For KYTi2O6 (P4/mmm), the question was at which pressure its volume per atom would equal 11.62 Å³, within 0.02 Å³. It was answered with PBE calculations run in VASP 6.6.1. The settings open to the runs were limited to 0, 1.5, 3 and 6 GPa.

The first calculation was done at 1.5 GPa and gave 11.72 Å³. The last value was too high. The next setting, 3 GPa, was taken from the side indicated by the fact that pressure lowers the volume per atom, and the run gave 11.63 Å³. That value was close enough to 11.62 Å³, and the search stopped there, having taken two runs.